**Which pressure gives the target volume per atom for SiC (P6_3mc)**

Using VASP 6.6.1 with r2SCAN, I looked for the pressure at which the volume per atom of SiC (P6_3mc) came to 10.23 Å³, allowing a deviation of 0.01 Å³. Runs were possible at 0, 2, 4 and 6 GPa and at no other settings.

My first run was at 0 GPa. It gave 10.32 Å³.
The result so far was too high, and pressure lowers the volume per atom. That pointed to 4 GPa as the next setting, which gave 10.14 Å³.
Drawing a straight line through the last two results put the target at roughly 2.0 GPa, so I ran the closest available setting, 2 GPa. It gave 10.23 Å³.
That was within the tolerance of the target, so the search stopped there.